Minimum direct gap of crystals that contain nitrogen and selection of a candidate

For 11 crystals that contain nitrogen, the task is to find one whose minimum direct gap equals 1.256 eV within 0.100 eV, by calculating the minimum direct gap of single candidates in VASP with AM05. The crystal structures used here had previously been relaxed with PBE. The table below lists the candidates together with their mean atomic mass, which is available beforehand.

```
candidate   structure  mean atomic mass (u)
ZrRuN2           R-3m                 55.08
ScAl2In3N6       P31m                 43.95
Ge2N2O         Cmc2_1                 37.85
ZrSi2N4            Pm                 29.06
YSc6InN8         C2/m                 36.59
Si5GeN8            Pm                 23.22
SiGeN2O            Cc                 28.95
AlN          wurtzite                 20.49
Sc5AlN6          P31m                 27.98
ScGaN2           P3m1                 35.67
AlIn5N6          P31m                 57.09
```

In earlier results for crystals that contain nitrogen, the mean atomic mass and the minimum direct gap mostly move in opposite directions: a higher mean atomic mass goes with a smaller minimum direct gap. This trend is used in selecting the next candidate. The search begins with Si5GeN8, giving 4.061 eV. As the last result is too high, Ge2N2O, with a higher mean atomic mass (37.85 u), was calculated next and gave 2.672 eV. A straight line through the last two results put the target at a mean atomic mass of about 52.76 u. Of the remaining candidates, ZrRuN2 came nearest (55.08 u) and gave 0.635 eV. Being below the target, the result points to a lower mean atomic mass. For ScAl2In3N6 (mean atomic mass 43.95 u), the calculation gave 1.265 eV. A suitable crystal has been found in ScAl2In3N6, with 1.265 eV, after four runs in total.